### Sc2AsTe (R-3m): tuning the mean nearest-neighbour distance through the share of Sc replaced by Y

The question is this. At which share of Sc replaced by Y does the mean nearest-neighbour distance of Sc2AsTe (R-3m) reach 2.8105 Å, within 0.0030 Å? Calculations with MACE-MPA-0 in MACE 0.3.16 will answer it. Runs are possible at 0, 33.3, 50, 83.3 and 100 %, and at no other setting.

A first calculation at 83.3 % yields 2.8827 Å. The result lies too high. A single run cannot tell us the direction. A second run at 100 % gives 2.9407 Å. The last two runs define a straight line. It meets the target at roughly 63 %. The closest setting available is 50 %, with a result of 2.8201 Å. This moved toward the target but stopped short. A run further along, at 33.3 %, gives 2.8035 Å. Neither 33.3 % nor 50 % gives a result within the tolerance, although the target of 2.8105 Å lies between them. No other setting lies in between. The closest result is 2.8035 Å, from 33.3 %. A straight line between the two points meets the target near 40 %.